### Finding the pressure that gives TiNbPb2O6 (P4/mmm) a chosen lattice parameter a

For TiNbPb2O6 (P4/mmm), I searched for the pressure that gives a lattice parameter a of 3.951 Å within 0.003 Å, using calculations with PBEsol in VASP 6.6.1. My calculations are limited to the settings 0, 2.5, 5 and 10 GPa.

I started at 2.5 GPa and got 3.967 Å. Because pressure usually shortens the lattice parameters, and my value was too high, I tried 10 GPa next and obtained 3.923 Å. Using the last two runs for a linear estimate, I expected the target at roughly 5.2 GPa. At 5 GPa, the closest setting I had, the result was 3.952 Å. The result is within the tolerance, which ended the search after three runs.